### Finding the strain along [11-20] under uniaxial stress that gives YHSe (P-6m2) a target Debye temperature

Which strain along [11-20] under uniaxial stress gives YHSe (P-6m2) a Debye temperature of 447.4 K, to within 0.5 K? Runs with PBEsol in Quantum ESPRESSO settle the question. Only the settings 0, +0.8, +1.6 and +2.4 % are available for runs.

You start at 0 % and obtain 453.0 K.

The first value is too high, and the setting behind it already lies at the edge of the range. The remaining candidates all lie on one side, and +1.6 % comes next. It yields 447.1 K. With this result the search is complete.